The aim is to find the pressure at which the density of CoRh (P4/mmm) reaches 10.990 g/cm³, within 0.030 g/cm³. Calculations with CHGNet 0.3.0 in the chgnet package are used to answer this. The choice is limited to 0, 3, 6 and 12 GPa, because runs were possible only at these settings.

At 0 GPa, the first calculation gives 10.649 g/cm³.

Up to this point the value was too low. It is known that pressure raises the density, so the search moved to 6 GPa and obtained 10.971 g/cm³. This meets the target within the tolerance, which ended the search.